We looked for the thickness of a hydrogen-capped film with (11-20) faces at which the ionisation energy of Si3Ge (P3m1) comes to 4.41 eV, allowing a tolerance of 0.05 eV. Each run used PBE in the unnamed code. Calculations are available only at the following settings: 3.9, 7.8, 11.7 and 15.6 Å.

At 7.8 Å, the starting point, the result is 4.85 eV.

The value is above the target. With only one point the direction is not yet known, so we tried 11.7 Å next and got 4.57 eV.

The last step went the right way but not far enough, so the next run is at 15.6 Å, further on. It gives 4.44 eV.

The search is finished: the result lies within the tolerance, reached in three runs.